**TiO2 (I4_1/amd): pressure required for a target maximum zone-centre phonon frequency without LO shift**

For TiO2 (I4_1/amd), the pressure giving a maximum zone-centre phonon frequency without LO shift of 837.59 cm⁻¹ within 2.00 cm⁻¹ is sought by calculation (Buckingham, LAMMPS 22 Jul 2025). Only the following settings are open for runs: 0, 1.5, 3 and 4.5 GPa.

The first calculation, at 4.5 GPa, yields 857.98 cm⁻¹.

The starting setting was the end of the available range, and its value was too high. The search can move in one direction only. Next: 3 GPa, giving 847.52 cm⁻¹.

A linear estimate gives about 1.6 GPa. Run at 1.5 GPa, nearest possible: 836.91 cm⁻¹.

That meets the target 837.59 cm⁻¹ within tolerance. Search stopped after three runs.

The table gives every run in order of execution.

```
pressure (GPa)  max. phonon at Γ, no LO shift (cm⁻¹)
4.5                                           857.98
3                                             847.52
1.5                                           836.91
```